### Targeting a specified volume per atom in WO3 (P6/mmm) through control of biaxial strain in the (0001) plane

This search seeks the biaxial strain in the (0001) plane for which WO3 (P6/mmm) has a volume per atom of 15.51 Å³, with a tolerance of 0.02 Å³. Each run is a PBEsol calculation performed in VASP. Calculations are available only at the following settings: 0, +0.5, +1 and +1.5 %.

The first run, at 0 %, gives 15.08 Å³.

So far the value is too low. It is known that stretching a crystal usually gives it more volume. The search therefore moves to +1 %, and the result is 15.37 Å³.

A linear estimate from the two latest runs gives approximately +1.48 %. The nearest available setting is +1.5 %, where the result is 15.51 Å³.

This value satisfies the tolerance, and the search therefore ends.

For reference, all runs discussed so far are collected below, in chronological order.

```
strain (%)  volume per atom (Å³)
0                          15.08
1                          15.37
1.5                        15.51
```